Which of 11 films with (10-10) faces comes to an electron affinity of 4.16 eV, within 0.10 eV? Calculations with PBE0@PBE in GPAW, made one candidate at a time, answer this. The geometry of each crystal comes from a prior relaxation with PBE. For each candidate, the band gap was already available from earlier calculations. These values are as follows.

\begin{tabular}{lrrr}
\hline
candidate & crystal structure & film & band gap (eV) \\
\hline
MgTe(10-10) & P6\_3mc & 8.0 Å & 3.4 \\
C(10-10) & P6\_3/mmc & 17.4 Å, H-capped & 3.2 \\
SiC(10-10) & P6\_3mc & 8.0 Å, H-capped & 4.4 \\
ZnO(10-10) & – & 11 Å, Zn at the surface & 3.2 \\
MgCd2O3(10-10) & P-3m1 & 5.6 Å & 2.6 \\
AlN(10-10) & – & 14 Å, Al at the surface & 4.7 \\
Al5GaN6(10-10) & P31m & 4.7 Å & 3.8 \\
Zn3CdO4(10-10) & – & 11 Å, Cd at the surface & 2.6 \\
Zn3Se2O(10-10) & – & 10 Å, O at the surface & 2.6 \\
CdS(10-10) & wurtzite & 18.1 Å & 2.9 \\
MgZnSe2(10-10) & P6\_3mc & 10.8 Å & 3.4 \\
\hline
\end{tabular}

The choice was guided by earlier results for films with (10-10) faces, in which a larger band gap mostly came with a smaller electron affinity.

A first calculation for MgTe(10-10) gave 3.07 eV. This is too low, so I turned to a crystal with a smaller band gap: CdS(10-10), whose band gap is 2.9 eV. It gave 4.12 eV. The calculation for CdS(10-10) gave 4.12 eV, which meets the target of 4.16 eV.